**A search for a wanted effective electron mass among crystals that contain germanium**

This search covers 10 crystals that contain germanium. The target effective electron mass is 0.237 mₑ, with a tolerance of 0.010 mₑ. One candidate at a time is calculated with PBE, using the unnamed code. The table below gives the minimum direct gap for each candidate. These values come from earlier calculations.

| candidate | minimum direct gap (eV) |
|---|---|
| Ge3Sn3N8 (R3) | 0.492 |
| Si7GeC8 (R3m) | 2.786 |
| MgZnGe4O10 (Amm2) | 1.881 |
| GePb4Te2Se3 (Cm) | 0.485 |
| GeSnC14 (P-4m2) | 1.871 |
| SiGeO4 (C222_1) | 4.220 |
| BaSr2MgGe2O8 (P-3m1) | 3.753 |
| GeSn2Te2Se (P3m1) | 0.383 |
| HfGeO4 (P-4m2) | 1.030 |
| Zn4CdGeO6 (Cm) | 1.377 |

We use a rule from earlier results for crystals that contain germanium. In these crystals, the effective electron mass mostly rises with the minimum direct gap. So a larger minimum direct gap points to a larger effective electron mass.

First, MgZnGe4O10 is calculated. Its effective electron mass is 0.255 mₑ.

The value is too high. We therefore choose a crystal with a smaller minimum direct gap. That crystal is GeSnC14, with 1.871 eV. It gives 0.415 mₑ.

The result for GeSnC14 moved away from the target. This goes against the rule of thumb. So the minimum direct gap is not all that counts. The search goes on. Since the result is too high, the next candidate has a smaller minimum direct gap. It is GePb4Te2Se3, whose minimum direct gap is 0.485 eV. The calculation gives 0.180 mₑ.

The last two results define a straight line. That line reaches the target at a minimum direct gap of about 0.821 eV. Of the candidates left, HfGeO4 is nearest (1.030 eV). It yields 0.243 mₑ.

The value meets the target of 0.237 mₑ. The search ends with this crystal.